# Search for the biaxial strain in the (0001) plane that gives LiNbO3 (R-3c) a target density

The question is at which biaxial strain in the (0001) plane the density of LiNbO3 (R-3c) reaches 4.47 g/cm³, within 0.01 g/cm³. Calculations with PBE in VASP 6.6.1 answer it. Only the settings -1, -0.5, 0, +0.5 and +1 % are available for runs.

The first run is made at 0 %. It gives 4.53 g/cm³. The current value is too high. It is known that stretching a crystal usually lowers its density. The next setting is chosen on that basis. The run uses +0.5 %. It gives 4.50 g/cm³.

The last two results define a straight line. It meets the target near +1.00 %. The next run is at +1 %, the nearest available setting, and gives 4.47 g/cm³. This value is within the tolerance around the target of 4.47 g/cm³. The search is complete after three runs.